### Finding the biaxial strain in the (11-20) plane at which LaAlO3 (R-3c) reaches a target band gap

Calculations with HSE06@PBE in GPAW were used to determine the biaxial strain in the (11-20) plane at which LaAlO3 (R-3c) attains a band gap of 5.29 eV, within 0.04 eV. Each structure had been relaxed with LDA before the present calculations. Within this study, runs can be made at 0, +1, +2 and +3 % and at no other setting.

Our initial setting of 0 % gives 5.86 eV. +1 % was tried next, because the first run, made at the end of the range of settings, gave a value that was too high and left candidates on one side only. It gave 5.30 eV. This lies within the tolerance, and the search for 5.29 eV ended after two runs.